This report covers a search among 14 crystals of three elements for an electronic permittivity of 5.70 within 0.20. Each candidate is calculated separately with PBE+D3(BJ) in VASP.

The minimum direct gap of each candidate is known from earlier calculations and is listed below.

```json
[
  {"candidate": "MgZnO2 (Pmma)", "minimum direct gap (eV)": 2.4},
  {"candidate": "LiH2N (Fddd)", "minimum direct gap (eV)": 3.6},
  {"candidate": "HfSnS4 (P-3m1)", "minimum direct gap (eV)": 1.6},
  {"candidate": "WTeSe (P6_3mc)", "minimum direct gap (eV)": 1.4},
  {"candidate": "CaSnO2 (P4mm)", "minimum direct gap (eV)": 1.8},
  {"candidate": "Cd2I3Cl (R-3m)", "minimum direct gap (eV)": 1.9},
  {"candidate": "ZrBrN (Pmmn)", "minimum direct gap (eV)": 1.8},
  {"candidate": "HfSn2S6 (P-3m1)", "minimum direct gap (eV)": 1.6},
  {"candidate": "HfNCl (R-3m)", "minimum direct gap (eV)": 2.5},
  {"candidate": "MgB2Br8 (P-3m1)", "minimum direct gap (eV)": 2.1},
  {"candidate": "LuIO (P4/nmm)", "minimum direct gap (eV)": 3.5},
  {"candidate": "TiPbCl6 (R3)", "minimum direct gap (eV)": 2.0},
  {"candidate": "MgHgI4 (P-4m2)", "minimum direct gap (eV)": 1.8},
  {"candidate": "Li2ICl (P4mm)", "minimum direct gap (eV)": 4.7}
]
```

Guiding rule, from earlier results for crystals of three elements: the minimum direct gap and the electronic permittivity mostly move in opposite directions, so a larger minimum direct gap points to a lower electronic permittivity.

Cd2I3Cl is calculated first and gives 4.76.

This is too low, so a crystal with a smaller minimum direct gap is next: HfSnS4, with 1.6 eV. It gives 8.23.

Too high. Moving to a larger minimum direct gap, CaSnO2 (1.8 eV) is calculated and yields 5.73.

The value agrees with 5.70 within tolerance, which identifies this crystal as the one being searched for.